Runs with PBE in VASP 6.6.1 are used to determine the biaxial strain in the (001) plane at which Al2GaN3 (Immm) has a band gap of 2.552 eV, within 0.009 eV. Results can only be obtained for -2, -1, 0, +1 and +2 %.

The search begins at +1 %, which gives 2.418 eV.
The value is below the target. One run alone does not indicate the direction, so a second is made at −1 %, giving 2.558 eV.
That is close enough to the target of 2.552 eV, and the search stops after two runs.